# Adjusting the biaxial strain in the (110) plane to obtain a chosen volume per atom for BaTi2PbO6 (P4/mmm)

At which biaxial strain in the (110) plane does the volume per atom of BaTi2PbO6 (P4/mmm) come to 12.339 Å³, within 0.020 Å³? This question is answered here with PBEsol calculations in VASP. Only the settings -1, 0, +1 and +2 % were available for the runs.

The search begins at +2 %, where the result is 12.667 Å³. It is known that stretching a crystal usually gives it more volume. As the current value was too high, this pointed towards 0 %, and that run returned 12.331 Å³. This value is sufficiently close to the target, and so no further runs were needed.